The aim is to find the pressure giving Cu2ZnSnS4 (I-4) a minimum direct gap of 0.899 eV, accurate to 0.020 eV. Each run is an MS2 calculation in VASP. The crystal structures were relaxed beforehand with HSE06. Any answer must be taken from the settings that can actually be run, which are 0, 4, 8 and 16 GPa.

Starting at 0 GPa, the result is 0.450 eV. The first run used the setting at one end of the range, and its value came out too low. That leaves only the settings on one side, so 4 GPa is tried next. It gives 0.589 eV.

A linear estimate from the last two runs gives about 12.9 GPa. The nearest setting we can use is 16 GPa, and it yields 0.904 eV. That is within the tolerance, and the search is complete.